Dependence of the formation energy of W3MoSe2S6 (single layer) on share of W replaced by Nb

At which share of W replaced by Nb does the formation energy of W3MoSe2S6 (single layer) come to -0.9374 eV/atom, within 0.0080 eV/atom? The question is addressed by calculations with PBEsol, carried out in VASP. Runs can be carried out at 0, 33.3, 66.7 and 100 %, and at no other settings.

The search begins at 0 %, where the result is -0.8407 eV/atom.

Because the opening run at the extreme end of the range already produced a value above the target, the search could move in one direction only. At 66.7 % the result was -0.9379 eV/atom. After two runs, the setting 66.7 % yields -0.9379 eV/atom, which meets the target of -0.9374 eV/atom.